This example asks at which pressure the lattice parameter a of SiC (wurtzite) equals 3.0762 Å, to within 0.0010 Å. We answer it by calculations in SIESTA 5.4.2 with PBE. Calculations are available only at the following settings: 0, 1.5, 3 and 6 GPa.

Our starting point is 0 GPa, which gives 3.1038 Å. The value so far is too high. Since pressure usually shortens the lattice parameters, the next setting should lie on the side this indicates, so we try 3 GPa. It gives 3.0900 Å. A straight line through the last two runs reaches the target at about 6.0 GPa. The nearest available setting is 6 GPa, which gives 3.0764 Å. This is within the tolerance of the target, so the search ends here.